Search among films with (110) faces for a target electron affinity

This section searches 13 films with (110) faces for an electron affinity of 4.451 eV ± 0.100 eV. Calculations use r2SCAN in the unnamed code, one candidate at a time.

The table lists the band gap of every candidate, taken from earlier calculations.

```
candidate      crystal structure             film  band gap (eV)
Sr2ZnAsP(110)             Cmc2_1           16.3 Å          1.041
Mg2SbN3(110)              Cmc2_1            5.1 Å          1.096
Cs2YAgF6(110)              Fm-3m           10.0 Å          3.088
C(110)                   diamond  3.8 Å, H-capped          3.208
Si2N2O(110)               Cmc2_1           14.1 Å          4.331
La2SeNF(110)                C2/m           15.1 Å          2.407
SiS2(110)                  I-42d           13.6 Å          2.820
ZnCdO2(110)               P4/mmm            9.2 Å          0.297
ZnO(110)                P4_2/mnm           17.6 Å          1.326
ScPdSb(110)         half-Heusler            4.4 Å          0.651
LiF(110)               rock salt           15.6 Å          6.958
PbSe(110)              rock salt            8.6 Å          1.399
ScAlN2(110)               P4/mmm            8.6 Å          1.836
```

The choice of the next candidate follows a trend seen in earlier results for films with (110) faces: a larger band gap mostly comes with a smaller electron affinity.

For PbSe(110), the first candidate, the calculation gives 3.416 eV. Too low. Next candidate with a smaller band gap: ZnCdO2(110) (0.297 eV), result 4.383 eV. This crystal fits the search, which ends after two runs.